### Which of the crystals of three elements has the minimum direct gap I was after

To find which of 10 crystals of three elements reaches a minimum direct gap of 4.93 eV (within 0.10 eV), I ran HSE06@PBE in GPAW on one candidate after another. The crystal structures come from a prior PBEsol relaxation. Here are the candidates with their known mean atomic mass:

```
candidate	mean atomic mass (u)
LuTlTe2 (I4/mcm)	158.6
Al2AsP (Cc)	40.0
In3AsP2 (Imm2)	80.2
YGaN2 (I-42d)	46.7
Ca3BiN (Pm-3m)	68.6
Ca6SnO8 (Fm-3m)	32.5
GeC3O8 (C2)	19.7
GaBN2 (R3m)	27.1
Zn3HgS4 (Cm)	65.6
ZnSnN2 (R-3m)	53.0
```

Among crystals of three elements, a higher mean atomic mass has mostly gone with a smaller minimum direct gap in earlier results. I relied on that when picking candidates. The first candidate is LuTlTe2, and its minimum direct gap comes out as 1.50 eV. To bring the value up, In3AsP2 is chosen for its lower mean atomic mass (80.2 u). Result: 0.93 eV. That result for In3AsP2 goes against the trend, so the mean atomic mass alone doesn't decide it. I continued from this point. To bring the value up, GeC3O8 is chosen for its lower mean atomic mass (19.7 u). Result: 6.03 eV. The straight line through the last two points hits the target around a mean atomic mass of 32.7 u. Ca6SnO8 is closest among the rest, with 32.5 u, and gives 4.98 eV. That matches 4.93 eV, so this is the crystal I was after, found in four runs.